The task is to find which of 8 crystals with the Heusler structure has a minimum optical phonon frequency of 143 cm⁻¹, to within 2 cm⁻¹. We work through the candidates one by one. The calculations use PBEsol in GPAW 26.7.0. For each candidate, the mean nearest-neighbour distance is already known from earlier calculations. The table shows these values.

| candidate | mean nearest-neighbour distance (Å) |
|---|---|
| Li2CdPb | 2.9171 |
| LiAgPd2 | 2.6754 |
| AgPd2Bi | 2.8418 |
| CuAgPd2 | 2.6579 |
| LiIn2Pd | 2.8199 |
| Li2CdSn | 2.8665 |
| AlGaRu2 | 2.5873 |
| TiAlNi2 | 2.5253 |

Among crystals with the Heusler structure, a larger mean nearest-neighbour distance mostly goes with a lower minimum optical phonon frequency. This is known from earlier results. It guided my choice.

1. The first candidate is LiIn2Pd. Its minimum optical phonon frequency comes out as 125 cm⁻¹.
2. Since the result is too low, we look for a smaller mean nearest-neighbour distance. LiAgPd2 has 2.6754 Å. Its result is 128 cm⁻¹.
3. The value is too low, so the next crystal needs a smaller mean nearest-neighbour distance. We try AlGaRu2 (2.5873 Å) and get 173 cm⁻¹.
4. Fitting a straight line to the last two results, we expect the target at a mean nearest-neighbour distance of about 2.6460 Å. The best match left is CuAgPd2, with 2.6579 Å. This gives 144 cm⁻¹.

It meets the target within the tolerance. The search needed four runs to find this crystal.